Calculations with LDA in the unnamed code were used to find the biaxial strain in its plane that brought the maximum zone-centre phonon frequency without LO shift of ZrPI (single layer) to 321 cm⁻¹, within 1 cm⁻¹. Only the settings 0, +1, +2 and +3 % were available for runs.

The series began at 0 %, with a result of 330 cm⁻¹. The first run had used a setting at one end of the range, and its result was too high. Only settings on one side were left, so +1 % came next. It gave 321 cm⁻¹. The result lay within the tolerance, so the search stopped there.